**A crystal with a wanted density among crystals that contain molybdenum**

Among 14 crystals that contain molybdenum, we search for one with a density of 5.44 g/cm³ within 0.40 g/cm³, calculating each candidate separately with PBE in CP2K 2026.2.

The mean atomic mass of each candidate is already known and listed below.

```
candidate     structure  mean atomic mass (u)
NbW2Mo             P2/m                139.13
TaMoN            P4/nmm                 96.97
MoSiC2            P-4m2                 37.01
CrMoC2           P4/mmm                 42.99
CoRu5Mo2           Amm2                 94.52
TaMoSi3Ge          Amm2                 72.30
W2MoS6O3           Cmmm                 58.67
WMoO6             Fm-3m                 46.97
Nb3Mo2C2N3         Amm2                 53.67
WMo3N4            P-3m1                 65.96
W5Mo               Cmmm                169.19
ZrMo          CsCl type                 93.59
Zr2MoN3           P-3m1                 53.40
Nb2Mo2Si5Ge3       Amm2                 61.34
```

Since earlier results for crystals that contain molybdenum show that a higher mean atomic mass mostly comes with a higher density, the mean atomic mass serves as a guide. A first calculation on CoRu5Mo2 returns 11.35 g/cm³. To bring the result down, the search picks a crystal with a lower mean atomic mass: MoSiC2 (37.01 u). It gives 5.16 g/cm³. Since this crystal meets the target, the search is complete after two runs.